Goal: find the strain along [110] under uniaxial stress at which TaAl2Ni (I-4m2) has a volume per atom of 14.882 Å³, within 0.010 Å³. We use PBE calculations in SIESTA. Values are available at 0, +1, +2 and +3 %. Other settings have no entries.

The first run, at 0 %, gives 14.810 Å³.

Because stretching a crystal usually gives it more volume, a value that is too low calls for a move to +2 %. The run with +2 % gives 14.954 Å³.

A linear estimate places the target at about +1.0 %. So the next run is at +1 %, which gives 14.883 Å³.

The result is within the tolerance, so no further run is needed.